The task is to find, among 10 crystals of space group P3m1, a crystal whose maximum zone-centre phonon frequency without LO shift is 683.1 cm⁻¹ to within 9.0 cm⁻¹. Each candidate is calculated in turn with rigid-ion Morse, using LAMMPS 22 Jul 2025.

From earlier calculations we know the bulk modulus of each candidate, and these values are collected in the table that follows.

| candidate | bulk modulus (GPa) |
|---|---|
| MnZn5O6 | 137 |
| Mg5CoO6 | 117 |
| Zn5NiO6 | 150 |
| MgZnO2 | 134 |
| Mg4SiGeO8 | 110 |
| Mg4TiSiO8 | 105 |
| Mg3Co5O8 | 117 |
| Zn4SiGeO8 | 115 |
| Zn5CoO6 | 145 |
| MgZn2O3 | 141 |

Since earlier results for crystals of space group P3m1 show that those with a higher bulk modulus mostly have a lower maximum zone-centre phonon frequency without LO shift, we let the bulk modulus guide our choice.

The first candidate is Zn5CoO6, and the calculation gives 657.2 cm⁻¹.

Since we are below the target, the next candidate should have a lower bulk modulus. We choose MgZn2O3, whose bulk modulus is 141 GPa, and get 683.8 cm⁻¹.

This matches the target of 683.1 cm⁻¹, so the search stops after two runs.